Goal: find among 12 crystals of space group P3m1 one with a mean nearest-neighbour distance of 2.1811 Å within 0.0200 Å. Candidates are calculated one after another using PBEsol in GPAW 26.7.0.

Candidates and their known mean atomic mass:

```
candidate    mean atomic mass (u)
NbWMo2Si2C2                  68.6
AuPdSnBi                    157.8
InAuTe2                     141.7
GePb2C                      124.8
Si3Sn5                       84.7
SnC                          65.4
YScN2                        40.5
Hf3Al2MoN2                   89.2
TaRuCN                       77.0
Y3AlIn2N6                    50.6
HfTa4NbC6                    88.9
Al2InAs3                     65.6
```

For crystals of space group P3m1, earlier results link mean atomic mass and mean nearest-neighbour distance. A higher mean atomic mass mostly means a larger mean nearest-neighbour distance. The next candidate is chosen on that basis. Y3AlIn2N6 is calculated first. It gives 2.1208 Å. That is too low. Next comes a crystal with a higher mean atomic mass: SnC, at 65.4 u. It gives 2.1752 Å. This crystal fits. The search is complete after two runs.